### Which share of O replaced by F brings TiRu2WO8 (Cmm2) to the wanted distance to the site's neighbours

I searched for the share of O replaced by F at which the distance to the site's neighbours of TiRu2WO8 (Cmm2) is 2.08 Å, give or take 0.04 Å, using PET-MAD-S 1.6 in UPET 0.3.1. Keep in mind that the calculations can only be done at 0, 3.12, 6.25 and 12.5 %.

First I tried 0 % and got 1.96 Å.

Because the starting run was at the edge of the settings and fell short, the candidates narrowed to one side. Running 3.12 % gave 2.14 Å. Neither of the adjacent settings 0 % and 3.12 % gets within the tolerance, although 2.08 Å lies between what they give. The best of them is 3.12 %, with 2.14 Å. By linear interpolation the target would be reached at about 2.1 %, which is not one of the available settings.